Using PBEsol in VASP 6.6.1, we work through 10 crystals that contain tantalum, one at a time, in search of a mean nearest-neighbour distance of 2.1061 Å within 0.0300 Å.

The table below lists the known mean atomic mass of every candidate.

| candidate | mean atomic mass (u) |
|---|---|
| K2SrTa2O7 (I4/mmm) | 53.3 |
| TaAl2Pt (I4/mmm) | 107.5 |
| Ca2TaGaO6 (I4/m) | 42.7 |
| TaSiAs (P3_212) | 94.7 |
| Ca2TaBiO6 (C2/m) | 56.6 |
| TaMn2Al (Heusler) | 79.5 |
| Ta3B2C (Amm2) | 96.1 |
| Lu3TaO7 (C222_1) | 74.4 |
| TiTa2B6 (R-3m) | 52.7 |
| TaGaO4 (I4_1/amd) | 52.4 |

The choice follows a trend from earlier results for crystals that contain tantalum: where the mean atomic mass is higher, the mean nearest-neighbour distance is mostly larger as well. We begin with TaAl2Pt, which gives 2.7887 Å. To bring the result down, we take a crystal with a lower mean atomic mass, namely Ca2TaBiO6 at 56.6 u. Its result is 2.0896 Å. With this value within the tolerance, the search has found its crystal after two runs.